# Finding a crystal with a set surface energy among films with (001) faces

I searched 9 films with (001) faces for one with a surface energy of 1.99 J/m², allowing 0.08 J/m² either way. The surface energy of each candidate came from a separate PET-OMat-S calculation in UPET 0.3.1. From earlier calculations, the mean nearest-neighbour distance of each candidate is already known:

\begin{tabular}{lrrr}
\hline
candidate & crystal structure & film & mean nearest-neighbour distance (Å) \\
\hline
Pb3TeSe2(001) & Immm & 13.2 Å & 2.966 \\
Mg2AgSn2(001) & I4\_1/amd & 15.7 Å & 2.864 \\
TiSi(001) & Pnma & 9.9 Å & 2.472 \\
TaB(001) & rock salt & 4.6 Å & 2.277 \\
AuSn4(001) & Ccce & 13.1 Å & 2.831 \\
FeCo2Se4(001) & C2/m & 10.7 Å & 2.274 \\
Ni2Si(001) & Pnma & 14.0 Å & 2.305 \\
Fe(001) & bcc & 12.7 Å & 2.453 \\
ZrHfSi2(001) & P2\_1/c & 12.2 Å & 2.573 \\
\hline
\end{tabular}

Earlier results for films with (001) faces show that those with a larger mean nearest-neighbour distance mostly have a lower surface energy. That gives a sensible way to choose which candidate to try. For the first run I took AuSn4(001), and the result is 0.41 J/m². Too low, so the next choice is a crystal whose mean nearest-neighbour distance is smaller. That is Fe(001), at 2.453 Å, and it comes out at 2.67 J/m². From a linear estimate based on the last two results, a mean nearest-neighbour distance of about 2.567 Å is needed. Among the remaining crystals ZrHfSi2(001), at 2.573 Å, is nearest to that. It gives 2.00 J/m². That does it: ZrHfSi2(001) gives 2.00 J/m², within range of 1.99 J/m², after three runs in total.